Mean nearest-neighbour distance of crystals of space group Imma: locating a target value

Problem: which of 11 crystals of space group Imma has a mean nearest-neighbour distance of 2.582 Å, within 0.040 Å? The mean nearest-neighbour distance is calculated with PET-OMAD-S in UPET 0.3.1, one candidate at a time.

The candidates, with their known mean atomic mass:

```
candidate	mean atomic mass (u)
ZrTaW	152
Cd3SnTe4	121
Ti2CdPb	104
ZnAlInO4	39
WO3	58
AlGaH6	13
Zr3TiN4	47
KHg2	147
WS3	70
WSe3	105
ZnCuAg	79
```

For crystals of space group Imma, earlier results indicate that the mean nearest-neighbour distance is mostly larger where the mean atomic mass is higher. The choice of candidates follows this trend.

First candidate: WS3, with 2.307 Å.

Too low. Next is a crystal with a higher mean atomic mass, namely Ti2CdPb (104 u), which gives 2.912 Å.

Fitting a straight line to the last two results gives a mean atomic mass of roughly 85 u. Of those left, ZnCuAg (79 u) is nearest, and its value is 2.554 Å.

This crystal meets the target 2.582 Å within the tolerance, so it is the one sought. The search ends after three runs.